Goal: an elastic constant C33 of 88.64 GPa (tolerance 9.00 GPa) among 12 crystals of space group R-3m that contain oxygen. Method: SevenNet-l3i5 in SevenNet, one candidate per run. The formation energy of each candidate is known from earlier calculations and is listed below.

| candidate | formation energy (eV/atom) |
|---|---|
| LiAu3O2 | -0.4713 |
| HfGeO4 | -2.1976 |
| Ba3Zr2Nb2O12 | -2.9825 |
| Zr4SiO10 | -2.9234 |
| Cu3AuO2 | -0.3246 |
| Zr3Hf2O10 | -3.3524 |
| LaTaS2O2 | -1.8573 |
| Zr4TiO10 | -3.1646 |
| LaTaTe2O2 | -1.4882 |
| Sn2SeO3 | -1.1257 |
| LaTaSe2O2 | -1.7146 |
| SrCa3O4 | -2.8816 |

Earlier results for crystals of space group R-3m that contain oxygen link the two properties: a higher formation energy mostly means a lower elastic constant C33. I pick the candidate accordingly.

Starting candidate: LaTaSe2O2, result 212.12 GPa. The result is above the target. Next came Cu3AuO2, with a higher formation energy of -0.3246 eV/atom, which gave 86.73 GPa. With this result inside the tolerance, I have found the crystal, after two runs.